Using SevenNet-0 in SevenNet, the density is calculated candidate by candidate until one of the 9 crystals that contain copper comes within 0.200 g/cm³ of 9.369 g/cm³. The mean atomic mass is already known for every candidate and is listed below.

<table>
<tr><th>candidate</th><th>mean atomic mass (u)</th></tr>
<tr><td>SrMnCuAs2 (I-4m2)</td><td>71.19</td></tr>
<tr><td>CuAsC2O6 (R-3)</td><td>25.85</td></tr>
<tr><td>Co7Cu2Ag3 (P3m1)</td><td>71.94</td></tr>
<tr><td>CuAgSi4P6 (Cm)</td><td>39.13</td></tr>
<tr><td>Co2CuO4 (spinel)</td><td>35.06</td></tr>
<tr><td>GaCu3N (Pm-3m)</td><td>54.87</td></tr>
<tr><td>Na2CuAuO4 (Amm2)</td><td>46.31</td></tr>
<tr><td>Zn4CoCuHg4 (Cmm2)</td><td>118.64</td></tr>
<tr><td>GaCuO2 (R-3m)</td><td>41.32</td></tr>
</table>

Guided by earlier results for crystals that contain copper, the search assumes that a higher mean atomic mass mostly means a higher density. Starting with GaCuO2, the calculation gives 6.050 g/cm³. Too low. The search turns to Co7Cu2Ag3, whose mean atomic mass of 71.94 u is higher, and finds 9.233 g/cm³. Co7Cu2Ag3 meets the target with 9.233 g/cm³, close enough to 9.369 g/cm³, after two runs.